The task is to pick, from 8 crystals of three elements, a crystal whose minimum direct gap is 0.38 eV, give or take 0.04 eV. Each candidate is calculated in turn with PBEsol+D3(BJ), using Quantum ESPRESSO. The crystal structures used here were relaxed beforehand with a different method, r2SCAN+D3(BJ).

We already know the mean atomic mass of every candidate. It is shown in the table below.

| candidate | structure | mean atomic mass (u) |
|---|---|---|
| MgCd2Cl6 | P-31m | 51.3 |
| Ga4Se3S | Cm | 68.5 |
| SbTeI | P2_1/c | 125.4 |
| Sb2Te2Se | R3m | 115.5 |
| Sb2TeSe2 | R-3m | 105.8 |
| AuTeI | P2_1/c | 150.5 |
| GaInSe2 | R3m | 85.6 |
| SiSeS | P3m1 | 46.4 |

When we choose among the candidates, a pattern from earlier results helps. In crystals of three elements, those with a higher mean atomic mass mostly have a smaller minimum direct gap. Our first choice is Ga4Se3S, and the calculation gives 1.02 eV. To bring the value down, a crystal with a higher mean atomic mass is needed. GaInSe2, with a mean atomic mass of 85.6 u, gives 0.38 eV. This falls within the tolerance, so the search is complete after two runs, and this crystal is our answer.